I search for the biaxial strain in the (001) plane that gives ZnS (zinc blende) a minimum direct gap of 1.765 eV, within 0.010 eV. The runs use PBE in CP2K. Keep in mind that the setup allows -2.4, -1.2, 0, +1.2 and +2.4 % and nothing else.

The first result, at 0 %, is 1.956 eV.

The value lies above the target. To find the direction, I add a run at −2.4 %, which gives 1.972 eV.

The value gets worse, so the direction is wrong. At +2.4 %, on the other side, I get 1.759 eV.

That is within the tolerance, and the search stops here.